We look for the strain along [0001] under uniaxial stress that brings the volume per atom of HfGaNi (P-62m) to 15.57 Å³, within 0.01 Å³, using MACE-MPA-0 calculations in MACE. We can compute the crystal only at 0, +1, +2 and +3 %.

At +2 %, the calculation returns 15.53 Å³.

The current value is too low. It is known that stretching a crystal usually gives it more volume, so the search shifts to +3 % and finds 15.57 Å³. This result lies close enough to the target of 15.57 Å³, and the search ends after two runs.